Searching crystals that contain barium for a target formation energy

Which of these 11 crystals that contain barium reaches a formation energy of -2.328 eV/atom, to within 0.100 eV/atom? To find out, we run r2SCAN calculations in VASP, one crystal after another.

Here is the mean nearest-neighbour distance for each candidate, as found in earlier calculations.

```
candidate	mean nearest-neighbour distance (Å)
Ba2SrTi3O9 (P-3m1)	2.15
Ba2CuTe3 (P-6)	2.80
BaSrHfTiO6 (Pmm2)	2.12
BaIn3 (Cu3Au type)	3.53
BaAl2SnO6 (R32)	1.99
CsBaBr3 (Pnma)	3.30
Ba4Bi2PN (Amm2)	3.00
BaSrTi2O6 (Amm2)	2.08
BaHg2AsP (P4mm)	2.80
BaNaNbBiO6 (F-43m)	2.20
Ba3AgN (P6_3/mmc)	2.91
```

Among crystals that contain barium, a larger mean nearest-neighbour distance has mostly gone with a higher formation energy in earlier results, and the search uses this to choose candidates.

First up is BaSrTi2O6. The calculation gives a formation energy of -3.474 eV/atom. The result is below the target. Next is Ba2CuTe3, whose mean nearest-neighbour distance is larger at 2.80 Å, and it comes out at -0.990 eV/atom. That is too high, so we move to a crystal with a smaller mean nearest-neighbour distance: Ba2SrTi3O9, at 2.15 Å. It gives -3.461 eV/atom. We need to go up, so we try BaNaNbBiO6, whose mean nearest-neighbour distance of 2.20 Å is larger. The calculation gives -2.325 eV/atom. This is the crystal we were looking for, and the search ends here.